### Searching crystals that contain calcium for a given bulk modulus

The aim is to find, among 10 crystals that contain calcium, a crystal whose bulk modulus is 72.35 GPa to within 2.00 GPa. Candidates were calculated one after another using SevenNet-0 in SevenNet 0.13.0.

Values of the formation energy from earlier calculations are available for all candidates and are shown in the table.

| candidate | structure | formation energy (eV/atom) |
|---|---|---|
| Ba3Sr2CaO6 | P-62m | -2.584 |
| Ba2Ca2LiMg3Zn4 | Pm | -0.153 |
| Ca3MgTe8 | R-3 | -0.914 |
| Ca2LaRuO6 | C2/m | -2.388 |
| Ca6Ge2SO | Fm-3m | -1.285 |
| Ca2FeMoSi2 | P-4m2 | -0.415 |
| Ca3MgSe4 | Pm-3m | -1.794 |
| BaCaLiMgZn2 | Pm | -0.151 |
| Ca2MnFeSi2 | P-4m2 | -0.403 |
| Ca2MgAsN | P4/mmm | -1.007 |

In earlier results for crystals that contain calcium, crystals with a higher formation energy have mostly shown a lower bulk modulus. This observation is used to choose among the candidates.

The search begins with Ca2FeMoSi2, which gives 43.00 GPa. As the result falls short of the target, the search moves to a lower formation energy. The next candidate, Ca2MgAsN (-1.007 eV/atom), yields 71.68 GPa. This is the crystal that was looked for, and the search concludes after two runs.